For CoNiSi4 (Pmmn), the in-plane stress depends on the biaxial strain in the (100) plane. This search finds the biaxial strain in the (100) plane that gives an in-plane stress of −5.52 GPa, within 1.00 GPa. The calculations are done with r2SCAN in VASP. The available settings are limited to -3, -1.5, +1.5 and +3 %.

The search starts at −3 %. The result is −12.53 GPa.
The current value is too low. It is known that more stretching needs more tensile stress. The search therefore moves to −1.5 %, which gives −5.62 GPa.
This value lies within the tolerance. The search is complete after two runs.